The question here is which of 13 crystals of space group P4/mmm has a density of 5.662 g/cm³, within 0.500 g/cm³. I calculated the density for one candidate at a time with r2SCAN in the unnamed code.

The mean atomic mass of each candidate is already known and is listed below.

\begin{tabular}{lr}
\hline
candidate & mean atomic mass (u) \\
\hline
Li5HfAs2N & 41.9 \\
FeNi & 57.3 \\
Ti2NiMo & 62.6 \\
La2BiSb & 152.1 \\
GaAlN2 & 31.2 \\
Pt3Ru & 171.6 \\
SrZr2SnO6 & 48.5 \\
HfTi3 & 80.5 \\
Pd4SiGe & 87.7 \\
TaCuIr2 & 157.2 \\
Ce3HfO8 & 60.6 \\
LuTi2BiO6 & 57.6 \\
Mn6NiPtN2 & 61.1 \\
\hline
\end{tabular}

Earlier results show a tendency among crystals of space group P4/mmm: a higher mean atomic mass mostly goes with a higher density. This served as a guide for the choice. A first calculation for TaCuIr2 gave 18.200 g/cm³. To bring the value down, I chose GaAlN2, whose mean atomic mass is lower at 31.2 u. Its result was 5.861 g/cm³. Its value matches the target of 5.662 g/cm³ within the tolerance, so this is the crystal I was looking for.